### Search over biaxial strain in the (001) plane for a chosen density of CaHf2O5 (Cmcm)

Which biaxial strain in the (001) plane brings the density of CaHf2O5 (Cmcm) to 6.947 g/cm³, give or take 0.010 g/cm³? The answer comes from r2SCAN calculations in VASP. The data set covers -1.5, -0.75, 0, +0.75 and +1.5 % and no intermediate settings.

The search opens with a run at +1.5 %, which gives 6.763 g/cm³. So far the result is too low, and stretching a crystal usually lowers its density. This points to +0.75 % as the next setting. It gives 6.825 g/cm³.

A straight line through the last two runs reaches the target at about -0.73 %. The nearest available setting is -0.75 %, which gives 6.946 g/cm³. That is within the tolerance. The setting sought is -0.75 %, with 6.946 g/cm³, found after three runs.

For reference, the runs described above appear in the following table in the sequence in which they were performed.

| strain (%) | density (g/cm³) |
|---|---|
| 1.5 | 6.763 |
| 0.75 | 6.825 |
| -0.75 | 6.946 |